Among 13 crystals of four elements, a crystal with a band gap of 1.248 eV ± 0.100 eV is sought. Candidates are calculated one after another using VASP 6.6.1 at the PBE level. The crystal structures used here had previously been relaxed with PBEsol. The mean atomic mass is known for all candidates, as shown in the table.

```
candidate,structure,mean atomic mass (u)
GeSnSeS,R3m,76
PtPb3TeSe3,P4/mmm,148
Hf4Zn3SnO12,Im-3,61
ZrHfTi2Si4,Pm,60
HfNiSiGe,P2_1/m,84
Sr2ZrPbO6,Fm-3m,57
Al6Sb3As2P,Pm,59
La4Mn3FeSi4,I-42m,74
Cd4SiSnO8,F-43m,52
ZnCdC2O6,R32,30
BaCaMg4Bi4,P2/m,111
Mg4In2SbAs,P4/mmm,65
InGaZnO4,R3m,45
```

Earlier results for crystals of four elements show that those with a higher mean atomic mass mostly have a smaller band gap. This is used to guide the choice of candidates.

La4Mn3FeSi4 was calculated first and yielded 0.000 eV. As the last result is too low, InGaZnO4, with a lower mean atomic mass (45 u), was calculated next and gave 1.269 eV. The result lies within the tolerance, and the crystal is taken as the one that was looked for.